## Finding the biaxial strain in the (010) plane that gives CoAuAs2S2 (P2_1) a chosen strain normal to the plane

Calculations with PET-OMat-S in UPET 0.3.1 are used to find at which biaxial strain in the (010) plane the strain normal to the plane of CoAuAs2S2 (P2_1) equals 1.2 %, within 0.2 %. Calculations are available only at -3, -1.5, +1.5 and +3 %.

The first run, at +1.5 %, gives −1.1 %. So far the value is too low. It is known that a crystal that is stretched in a plane usually gets thinner across it, and this points to −1.5 % as the next setting. The calculation there gives 1.3 %. Since the value is now within the tolerance, no further runs are needed. The search took two runs in all.